Task: find the biaxial strain in the (001) plane at which the volume per atom of CuBC4N4 (P-43m) reached 15.481 Å³, within 0.006 Å³. Calculations were run with r2SCAN+D4 in the unnamed code. The runs were limited to -2.4, -1.6, -0.8 and 0 %. No other settings were possible.

Run 1 was made at -1.6 % and gave 15.424 Å³. Result too low. Because stretching a crystal usually gives it more volume, the search moved to -0.8 %, which returned 15.464 Å³. The last step went the right way but not far enough, so the next run was at 0 %, further on. It gave 15.494 Å³. No setting met the target of 15.481 Å³. The neighbouring settings -0.8 % and 0 % bracketed it, but neither result was within the tolerance. The closest was 0 %, with 15.494 Å³. A straight line between the two results reached the target at about -0.35 %.